Among 8 crystals with the rock-salt structure, we look for a minimum direct gap of 2.38 eV, give or take 0.10 eV. The candidates are calculated one after another using LDA in FLEUR MaX-R8.1. All calculations start from structures relaxed earlier with PBEsol. The candidates and their mean atomic mass, which is known in advance, are as follows.

```
candidate,mean atomic mass (u)
NaCl,29
NaBr,51
AlN,20
NaF,21
AgI,117
SrSe,83
CsH,67
NaI,75
```

Earlier results give us a hint for crystals with the rock-salt structure. Those whose mean atomic mass is higher mostly have a minimum direct gap that is smaller, so we pick candidates with that in mind. For NaCl, the first candidate, we obtain 4.78 eV. Too high. We move to SrSe, whose mean atomic mass is higher at 83 u, and get 2.57 eV. That is too high, so the next candidate should have a higher mean atomic mass: AgI, with 117 u. It gives 2.35 eV. That meets the target of 2.38 eV, and this crystal is the one we were after.